Which strain along [1-100] under uniaxial stress brings the mean nearest-neighbour distance of PtRu3 (R-3m) to 2.639 Å within 0.002 Å? Runs with PBE in CP2K answer this. The search is limited to -4.5, -3, -1.5 and 0 %. Runs at other settings are not possible.

At 0 %, the first run gives 2.675 Å.

The value so far is too high. Since stretching a crystal usually moves its atoms apart, the next setting is -3 %. It gives 2.657 Å.

Still short of the target. We go on to -4.5 %, which gives 2.638 Å.

That is close enough to 2.639 Å. The search stops after three runs.

Here are all the runs, in the order they were carried out.

```
strain (%)  mean nearest-neighbour distance (Å)
0                                         2.675
-3                                        2.657
-4.5                                      2.638
```